## Search among films with (11-20) faces for a given ionisation energy

Among 13 films with (11-20) faces, we look for one with an ionisation energy of 5.9 eV, to within 0.1 eV. Candidates are calculated one after another with PBE in the unnamed code. From earlier calculations, the band gap of every candidate is known. The values are:

```
candidate,crystal structure,film,band gap (eV)
Ga5As2P3(11-20),R3m,7.9 Å,1.20
CuInS2(11-20),P6_3/mmc,5.9 Å,1.05
MgZn3O4(11-20),P3m1,4.9 Å,1.87
MnZn4Se5(11-20),R3m,4.1 Å,1.18
ZnGeN2(11-20),R3m,6.4 Å,0.71
ZnHg2SeS2(11-20),P3m1,8.3 Å,1.00
GaInAsP(11-20),R3m,10.4 Å,0.99
Al2InN3(11-20),P3m1,4.9 Å,0.76
Si2GeSn(11-20),R3m,"8.3 Å, H-capped",1.22
ZnAlInO4(11-20),R3m,4.9 Å,1.25
Li2ClF(11-20),P3m1,10.7 Å,5.55
BN(11-20),wurtzite,7.7 Å,3.98
CsKPtBr3Cl3(11-20),R3m,3.7 Å,2.03
```

Within films with (11-20) faces, earlier results show that candidates with a larger band gap mostly have a higher ionisation energy. The next candidate is chosen accordingly. First candidate: CsKPtBr3Cl3(11-20), with 6.5 eV. To lower the result, GaInAsP(11-20) is taken next, with a smaller band gap of 0.99 eV. It gives 5.1 eV. Linear estimate: band gap about 1.58 eV. Nearest remaining candidate: MgZn3O4(11-20), 1.87 eV. Result: 5.8 eV. The result is within the tolerance, so this is the crystal that was looked for.